The aim is to find the biaxial strain in the (010) plane at which the mean nearest-neighbour distance of KLaSn2O6 (Amm2) reaches 2.195 Å, within 0.002 Å. Calculations with PET-OMat-S in UPET answer this. The search is restricted to -2, -1, 0, +1 and +2 %, since runs are possible at these settings alone.

A first calculation is made at 0 %. It yields 2.207 Å. The value obtained so far was too high. It is known that stretching a crystal usually moves its atoms apart. The next run therefore used -1 %, on the side this points to. It gave 2.196 Å. This value is within the tolerance. The search ends after two runs.